The task is to find, among 9 crystals of space group P-42m that contain nitrogen, one with a density of 5.46 g/cm³, within 0.05 g/cm³. Candidates are calculated one by one with SevenNet-l3i5 in SevenNet 0.13.0. The mean atomic mass is known for all of them. It is listed below.

```
candidate  mean atomic mass (u)
Al2GaAsN4                 31.83
AlGa2AsN4                 37.17
ScAlGa2N4                 33.43
AlGa2SbN4                 43.03
Sc3In5N8                  51.31
Ga2InSbN4                 54.01
ScAl2GaN4                 28.08
YAl2GaN4                  33.58
YAlGa2N4                  38.92
```

For crystals of space group P-42m that contain nitrogen, a higher mean atomic mass mostly goes with a higher density. We use this to pick the next candidate.

Start with ScAl2GaN4. Result: 3.92 g/cm³.

The result is below the target. So the next pick is AlGa2SbN4, with a higher mean atomic mass of 43.03 u. It gives 5.48 g/cm³.

The result is within the tolerance. The search ends with this crystal.